The maximum atomic spin moment of SrFeO2 (P4/mmm) as a function of biaxial strain in the (001) plane

At what biaxial strain in the (001) plane is the maximum atomic spin moment of SrFeO2 (P4/mmm) equal to 2.872 μB, within 0.010 μB? We settle this with WC calculations in SIESTA. Only the settings 0, +0.8, +1.6 and +2.4 % can actually be computed here.

A first run at +1.6 % comes out at 3.013 μB. That is too high, and one run cannot tell us which way to go, so we try +2.4 % next. It gives 3.087 μB. The last two runs, joined by a straight line, point to roughly +0.08 %. We take 0 %, the nearest option, which gives 2.871 μB. That is within the tolerance, so the search ends here after three runs.